Which strain along [010] under uniaxial stress gives ZrHfO4 (Pmmn) a volume per atom of 11.425 Å³, within 0.006 Å³? Calculations with PBE in VASP 6.6.1 settle this. We can run the calculations only at 0, +1, +2 and +3 %.

Our first run uses 0 % and returns 11.384 Å³. With the value too low, we turn to +1 %, because stretching a crystal usually gives it more volume. This run gives 11.421 Å³. This meets the target of 11.425 Å³ within the tolerance, which ends the search after two runs.